## Which of the crystals that contain gallium has the wanted effective hole mass

We search 12 crystals that contain gallium for one whose effective hole mass equals 1.8 mₑ within 0.1 mₑ. Each candidate in turn gets a calculation with AM05 in SIESTA 5.4.2. We use crystal structures that PBEsol relaxed beforehand. For each candidate, the minimum direct gap is already known from earlier calculations:

```
candidate            minimum direct gap (eV)
Al2GaSb2As (I-4m2)                     0.495
AlGa3In2P6 (P3m1)                      0.844
AlGaIn2P4 (I-4)                        1.631
YAl2GaN4 (Cm)                          2.720
AlGa2N3 (Cm)                           2.676
GaBiS3 (P2_1/m)                        1.574
Y2GaN3 (P3m1)                          1.601
BaAlGaCl2O3 (P-62c)                    3.200
Ga2BP3 (I-4m2)                         0.614
Y5GaN6 (P-6m2)                         1.010
AlGaO3 (C2/m)                          3.438
Sr2NbGaO6 (P4/mmm)                     1.428
```

The choice follows a trend from earlier results for crystals that contain gallium: those with a larger minimum direct gap mostly have a larger effective hole mass.

1. Starting with Y2GaN3, we find an effective hole mass of 2.2 mₑ.
2. This is too high, so the next candidate has a smaller minimum direct gap: Sr2NbGaO6, with 1.428 eV. It gives 1.3 mₑ.
3. The result lies below the target. We therefore turn to GaBiS3, whose minimum direct gap of 1.574 eV is larger, and obtain 1.8 mₑ.

The crystal thus fulfils the condition, and the search ends after three runs.